Calculations with PBE+D3(BJ), run in GPAW, were used to find the strain along [1-100] under uniaxial stress that brings the mean nearest-neighbour distance of VSn3Se4S4 (P-3m1) to 2.5789 Å, allowing a deviation of 0.0020 Å. Calculations for this entry are available only at -3, -2, -1 and 0 %.

The first run, at 0 %, gives 2.5882 Å. Given that stretching a crystal usually moves its atoms apart, a result that is too high calls for a move toward −1 %. The run there gives 2.5777 Å. With this the result falls inside the tolerance, so no further runs are needed.